For TaS2 (single layer), a minimum optical phonon frequency of 183.7 cm⁻¹ is wanted, within 1.0 cm⁻¹. The biaxial strain in its plane that gives it is found from PBEsol calculations in SIESTA. No settings other than 0, +0.75, +1.5 and +3 % can be used for the runs.

A first run at 0 % gives 212.7 cm⁻¹. Too high a value was returned by the first run. That run had been made at an extreme setting. For this reason the remaining candidates all lie on one side, and +0.75 % is taken next. The result is 207.2 cm⁻¹. The last step went the right way, but not far enough. So +3 % is tried, further on. It gives 183.8 cm⁻¹. With this, the tolerance is met after three runs. No further runs are made.